For CoPt3 (Cu3Au type), I want the strain along [001] under uniaxial stress that puts the density at 18.319 g/cm³, within 0.004 g/cm³. The runs use PET-OMat-S in UPET 0.3.1. My calculations cover -1, -0.5, 0, +0.5 and +1 % and nothing else.

The run at 0 % comes first and gives 18.278 g/cm³. The value so far is too low. Since stretching a crystal usually lowers its density, I moved to −1 %, which gave 18.320 g/cm³.

That is close enough to the target of 18.319 g/cm³, and the search ends here. Exactly 18.319 g/cm³ would correspond to about −0.976 %, interpolated between the runs.